**Searching crystals of two elements for a target effective electron mass**

The aim here is to find, among 11 crystals of two elements, one with an effective electron mass of 0.21 mₑ to within 0.04 mₑ. Each candidate gets its own LDA calculation in CP2K, one after the other. For each candidate, the band gap is known from calculations done before. The values are:

| candidate | band gap (eV) |
|---|---|
| SiO2 (P6_222) | 7.0 |
| SnF4 (I4/mmm) | 3.2 |
| SnO2 (P6_3mc) | 1.4 |
| GeO2 (P2_13) | 3.8 |
| Si2C3 (I-4m2) | 1.1 |
| Sb2Te3 (Pnma) | 0.3 |
| TiO2 (P6_222) | 3.4 |
| SnO2 (P3_221) | 1.6 |
| ZrO2 (P2_1/c) | 3.6 |
| SnSe2 (Fdd2) | 1.0 |
| TiO2 (P6_422) | 3.4 |

We lean on earlier results for crystals of two elements, in which a larger band gap mostly goes together with a larger effective electron mass.

The search opens with SnF4. Its effective electron mass is 0.51 mₑ. To bring the value down to the target, we chose a crystal with a smaller band gap, namely SnO2 (P3_221) at 1.6 eV. The result is 0.27 mₑ. The straight line through the last two results reaches the target at a band gap of about 1.2 eV, so Si2C3, with 1.1 eV, is next. It comes out at 0.36 mₑ. With Si2C3, the value went the wrong way. So the band gap is only part of the picture, and we continue. To bring the value down to the target, we chose a crystal with a smaller band gap, namely Sb2Te3 at 0.3 eV. The result is 0.17 mₑ. With that, we have found the crystal we wanted, and no further candidates need checking.